Calculations with SCAN in VASP 6.6.1, made for one candidate at a time, are to find which of 10 films with (11-20) faces has an ionisation energy of 6.48 eV, within 0.08 eV. The structures entering these calculations are those obtained earlier by relaxation with LDA. Earlier calculations give the band gap of each candidate, as listed below.

```
candidate        crystal structure    film  band gap (eV)
SnPbTe2(11-20)                R-3m   8.9 Å           0.66
CdHgSeS(11-20)                P3m1   8.4 Å           1.55
Zn5TeSe4(11-20)                R3m   6.0 Å           2.08
Mg4Se3S(11-20)                 R3m  10.3 Å           3.48
ScAlN2(11-20)                P-6m2   7.0 Å           1.45
Cs2ICl(11-20)                 R-3m  10.0 Å           4.39
ScInO3(11-20)                  R3c   5.4 Å           2.66
B2PN(11-20)                    R3m   8.6 Å           0.45
CaBe2As2(11-20)              P-3m1  11.4 Å           1.33
K2ICl(11-20)                  R-3m  11.4 Å           4.45
```

Since earlier results for films with (11-20) faces mostly pair a larger band gap with a higher ionisation energy, the candidates are chosen accordingly.

First, B2PN(11-20) is calculated. Its ionisation energy comes out as 4.94 eV.

To raise the value, a crystal with a larger band gap is needed. ScInO3(11-20), with 2.66 eV, gives 6.17 eV.

A linear estimate from the last two results places the target near a band gap of 3.22 eV. The closest remaining candidate is Mg4Se3S(11-20), at 3.48 eV, which yields 6.45 eV.

It is thus the crystal that was looked for.